The entropy at 298 K of HfC (rock salt) depends on the pressure, and the task is to find the setting at which it equals 19.6 J/(K·mol of atoms) within 0.1 J/(K·mol of atoms). All calculations use PBEsol in VASP 6.6.1. It should be kept in mind that the runs are restricted to the settings 0, 4, 8 and 12 GPa.

The search begins at 12 GPa, where the result is 18.4 J/(K·mol of atoms). With the first run at an extreme setting and its value too low, all remaining choices lay on one side. Of these, 8 GPa was taken next. Its result was 18.7 J/(K·mol of atoms). The direction of the last step was right, but its size was not sufficient. At 4 GPa, further along, the calculation gives 19.1 J/(K·mol of atoms). By a linear estimate from the two most recent runs, the target lies at about -1.0 GPa. The calculation at the nearest available setting, 0 GPa, gives 19.6 J/(K·mol of atoms). The value now agrees with the target of 19.6 J/(K·mol of atoms) within the tolerance, and the search is complete after four runs.